Uniaxial stress of WSi2 (I4/mmm) as a function of strain along [110] under uniaxial stress

This search uses PBEsol in VASP 6.6.1 to find out at which strain along [110] under uniaxial stress the uniaxial stress of WSi2 (I4/mmm) comes to −6.09 GPa, within 1.00 GPa. For this, the options are -2.4, -1.2, +1.2 and +2.4 %, with nothing outside that list.

Run one is at +2.4 % and comes out at 10.48 GPa. The value so far is too high. Since more stretching needs more tensile stress, the next run uses −1.2 %, which gives −5.90 GPa. That is within tolerance of the target, so the search stops here after two runs.